The question is at which biaxial strain in the (0001) plane the density of AlPO4 (P6_3mc) reaches 1.87 g/cm³, within 0.01 g/cm³. We answer it with PET-OMAD-S calculations in UPET. The available runs are at -2.4, -1.2, 0, +1.2 and +2.4 % only.

The first calculation is at 0 %, and it gives 1.90 g/cm³. So far the result is too high. The physics helps here: stretching a crystal usually lowers its density. Following that, we run +2.4 % and obtain 1.85 g/cm³. The linear estimate from the last two runs is about +1.4 %. The nearest setting we can use is +1.2 %: 1.87 g/cm³. That is inside the tolerance. No further runs are needed.